Using VASP 6.6.1 and PBE, a series of runs was performed on Ba2NF (P-3m1) to locate the biaxial strain in the (0001) plane at which its effective hole mass equals 2.732 mₑ within 0.030 mₑ. Runs can be carried out at 0, +1.5, +3 and +4.5 % and at no other settings.

The first run, at 0 %, gives 2.302 mₑ. With the first run at the outermost setting and its value too low, only settings on the opposite side are left to consider. The next run, at +1.5 %, gives 2.511 mₑ.

The last two runs, joined by a straight line, point to approximately +3.1 %. At +3 %, the closest available setting, the value is 2.712 mₑ. This agrees with the target of 2.732 mₑ within the tolerance, and the search ends after three runs.